Choosing the biaxial strain in the (100) plane for a target strain normal to the plane in Zn2SeS (Cm)

For Zn2SeS (Cm), we search for the biaxial strain in the (100) plane that gives a strain normal to the plane of -0.34 %, with a tolerance of 0.06 %. The calculations use MACE-MPA-0 in MACE. You can pick from -1, -0.5, +0.5 and +1 %, and no other settings are possible for the runs.

The first run, at -0.5 %, gives 0.30 %.

A value that is too high has to be corrected, and because a crystal that is stretched in a plane usually gets thinner across it, the correction means going to +1 %. That run gives -0.59 %.

The linear estimate from the last two runs is about +0.58 %. At +0.5 %, the nearest available setting, we get -0.30 %.

This value is close enough to the target, and we stop after three runs.